The density of BeGeP2 (I-42d) should come to 3.327 g/cm³, within 0.005 g/cm³. Calculations in VASP with RPBE show at which strain along [001] under uniaxial stress this happens. Runs are possible only at -3, -1.5, 0, +1.5 and +3 %.

At +3 %, the first result is 3.237 g/cm³.

The current result is too low. It is known that stretching a crystal usually lowers its density. This points to 0 %, which gives 3.289 g/cm³.

The last two runs, joined by a straight line, point to about -2.2 %. The next run, at -1.5 %, the nearest available setting, gives 3.314 g/cm³.

The step moves toward the target but stops short, so we go further, to -3 %, and obtain 3.338 g/cm³.

-3 % and -1.5 % sit next to each other in the list of settings. Their results enclose 3.327 g/cm³, but each misses it by more than the tolerance. The search stops here with -3 % as the closest, at 3.338 g/cm³. A straight line between the two points crosses the target near -2.3 %.